## Adjusting the biaxial strain in the (001) plane to obtain a target mean nearest-neighbour distance for MnCoB4 (Pmm2)

Calculations with CHGNet 0.3.0 in the chgnet package were used to establish the biaxial strain in the (001) plane at which MnCoB4 (Pmm2) attained a mean nearest-neighbour distance of 1.876 Å, with a tolerance of 0.002 Å. The grid of settings comprised -1.2, 0, +1.2 and +2.4 % only.

At 0 %, the initial calculation yielded 1.856 Å.

Because stretching a crystal usually moves its atoms apart, and the result up to that point was too low, +2.4 % was chosen next. It gave 1.875 Å. With this result inside the tolerance, the search ended.